Here the question is which of 9 crystals that contain barium reaches a bulk modulus of 51.0 GPa, within 1.0 GPa. The candidates are calculated with PET-OMAD-S in UPET, one at a time. We begin with what is already known. Earlier calculations provide the mean nearest-neighbour distance for every candidate, and these values are collected here.

<table>
<tr><th>candidate</th><th>mean nearest-neighbour distance (Å)</th></tr>
<tr><td>BaGaGeH (P3m1)</td><td>2.1412</td></tr>
<tr><td>Ba4I7Cl (Pm)</td><td>3.3758</td></tr>
<tr><td>Ba3Ge2Pb7 (C2/m)</td><td>3.1742</td></tr>
<tr><td>BaSi2 (P4_332)</td><td>2.7392</td></tr>
<tr><td>BaF2 (P-62m)</td><td>2.6471</td></tr>
<tr><td>BaSbCl (Cc)</td><td>2.8979</td></tr>
<tr><td>BaCl2 (P-62m)</td><td>3.1136</td></tr>
<tr><td>BaSrAl8 (C2/m)</td><td>2.8051</td></tr>
<tr><td>Ba2GeSn5 (Amm2)</td><td>3.0980</td></tr>
</table>

Since earlier results for crystals that contain barium show that a larger mean nearest-neighbour distance mostly goes with a lower bulk modulus, we can use the mean nearest-neighbour distance to guide the choice.

The search starts with Ba2GeSn5, which gives 32.5 GPa. That is too low, so the next candidate should have a smaller mean nearest-neighbour distance: BaF2, at 2.6471 Å. It gives 65.0 GPa. Joining the last two results with a straight line points to a mean nearest-neighbour distance near 2.8413 Å. The closest remaining candidate is BaSrAl8, at 2.8051 Å, which yields 50.7 GPa. This matches the target within the tolerance, so this crystal is the one we were looking for.